Worked example: choosing from crystals that contain lithium by band gap

We are given 12 crystals that contain lithium and wish to find one whose band gap lies within 0.1 eV of 3.8 eV. The band gap is computed for a single candidate at a time, with PBE in CP2K. Before these calculations were made, each structure was relaxed using LDA.

The table lists the candidates together with their mean atomic masses, which are already known.

| candidate | structure | mean atomic mass (u) |
|---|---|---|
| NaLiNb2O6 | R3 | 31.2 |
| LiTaO3 | P4/mbm | 47.2 |
| LiAsSe2 | Cm | 60.0 |
| Li2TaSbO6 | C2/m | 41.3 |
| LiNbO3 | R3c | 29.6 |
| Li3AlMo2O6 | C2/m | 28.0 |
| Li2SnBiAsS6 | P3 | 55.4 |
| LiCdNi4Au2 | Pmmm | 93.5 |
| Li2SeO3 | Cc | 23.5 |
| LiBiSe2 | P4mm | 93.5 |
| Li2TaNbO6 | C2/m | 38.4 |
| Li2Zn3Te4 | P-43m | 80.0 |

We are guided by earlier results for crystals that contain lithium: within this group, a higher mean atomic mass mostly goes with a smaller band gap.

Take Li2SnBiAsS6 first. Its calculated band gap is 0.4 eV.

That is too low, so we turn to a crystal with a lower mean atomic mass: Li2SeO3, whose mean atomic mass is 23.5 u. It gives 3.7 eV.

With this result we have found the crystal sought, and the search ends.